**SiO2 (Pa-3): setting the minimum direct gap by changing the pressure**

The target is a minimum direct gap of 4.605 eV for SiO2 (Pa-3), with a tolerance of 0.010 eV. The pressure is varied, and each setting is calculated with vdW-DF3-opt1 in Quantum ESPRESSO. Only the values 0, 1.5, 3 and 6 GPa can be sampled in the calculations.

We start at 0 GPa. The result is 4.321 eV. Run one used the outermost setting, and the value came out too low. The remaining settings are all on one side. The search moved to 3 GPa. This run gave 4.464 eV. The last two runs, joined by a straight line, point to about 6.0 GPa. At 6 GPa, the nearest available setting, the result is 4.604 eV. The result is within the tolerance, so the search stops. In total we made three runs.